The strain along [100] under uniaxial stress is sought at which GeSnO4 (Cmmm) has a minimum direct gap of 1.13 eV within 0.02 eV. Each run is an LDA calculation in CP2K. Settings other than 0, +1.5, +3 and +4.5 % are not available.

The search begins at 0 %, giving 1.23 eV.

The first run used an extreme setting and gave a value that is too high, which leaves settings on one side only. The next is +1.5 %, giving 1.12 eV. The target 1.13 eV is met within the tolerance, which ends the search after two runs.